Finding the thickness of a film with (110) faces that gives HfSi2 (Cmcm) a target mean nearest-neighbour distance

For HfSi2 (Cmcm), the thickness of a film with (110) faces is varied until the mean nearest-neighbour distance reaches 2.520 Å within 0.003 Å. All runs use PBE in the unnamed plane-wave code. The workflow accepts 3.6, 7.1, 10.7 and 14.3 Å as settings and no others.

The initial run is made at 10.7 Å and gives 2.528 Å. With one result too high and no direction known, the next run goes to 3.6 Å. It gives 2.472 Å.

The target lies between the results at 3.6 Å and 10.7 Å, so the next run is at 7.1 Å, between them. It gives 2.521 Å. The result matches the target 2.520 Å within the tolerance, so no further runs are needed.

Each run mentioned so far is listed below, ordered by the time it was made.

```
thickness (Å),mean nearest-neighbour distance (Å)
10.7,2.528
3.6,2.472
7.1,2.521
```